Our goal is a Debye temperature of 159 K, within 3 K, and the candidates are 12 crystals that contain bromine. Each is calculated separately with PBEsol using VASP 6.6.1. Earlier calculations give the volume per atom of each candidate, and these values are listed in the table below.

```
candidate	structure	volume per atom (Å³)
KSr2AsBr2	P-6m2	33.25
K2IBr	P4/mmm	39.51
Mg4AsBrCl4	Amm2	25.36
Cs2AgBiI5Br	I4mm	41.25
CsLiBr2	P4/mmm	37.75
CsSnI2Br	Imma	43.52
Rb3BrCl2	P-3m1	36.65
Cs2CdPbBr6	P4/mmm	36.88
KAg3Br4	Pm-3m	25.13
KNa3Br4	Pm-3m	28.71
K2BrF	P4/mmm	28.87
KAgBr2	P4/mmm	27.97
```

Among crystals that contain bromine, a larger volume per atom has mostly gone together with a lower Debye temperature in earlier results, and the search uses this to decide which candidate to try.

The search begins with CsSnI2Br, which yields 133 K. Because the last value is too low, the next candidate should have a smaller volume per atom. CsLiBr2, at 37.75 Å³, is chosen and yields 144 K. A linear estimate from the last two results places the target at a volume per atom of roughly 29.88 Å³. Among those left, K2BrF, with 28.87 Å³, is nearest, and its result is 219 K. The linear estimate based on the two most recent results is a volume per atom of about 35.97 Å³. Rb3BrCl2 comes closest among the remaining crystals, at 36.65 Å³, and gives 160 K. Because this result meets the target of 159 K within the tolerance, this crystal is the one the search was after.